Selection of a crystal with a given band gap from a set of crystals that contain nitrogen

Calculations with G0W0@PBE in VASP 6.6.1 are used to find, among 8 crystals that contain nitrogen, a crystal whose band gap equals 2.24 eV to within 0.20 eV. Only one candidate is calculated at a time. All calculations were performed on structures previously relaxed with r2SCAN+D3(BJ). For all candidates, the mean atomic mass is available beforehand. The values are listed below.

```
candidate        mean atomic mass (u)
InBPN (P-6m2)                      43
AgCNO (P2_1/m)                     37
MgZnBrN (R3m)                      46
SnH4N2F2 (C2/m)                    21
AgNO2 (Imm2)                       38
B2AsN (Cmm2)                       28
AlB5N6 (P-62m)                     14
Al4PN3 (P-6m2)                     23
```

The choice of the next candidate was guided by earlier results for crystals that contain nitrogen, according to which the band gap mostly falls as the mean atomic mass rises. Starting with AgCNO, a value of 4.88 eV is obtained. Since the value is too high, the search moves to a higher mean atomic mass. For MgZnBrN, with 46 u, 2.24 eV is obtained. This is within the tolerance of the target, 2.24 eV, and this crystal is therefore identified as the one sought. The search ended after two runs.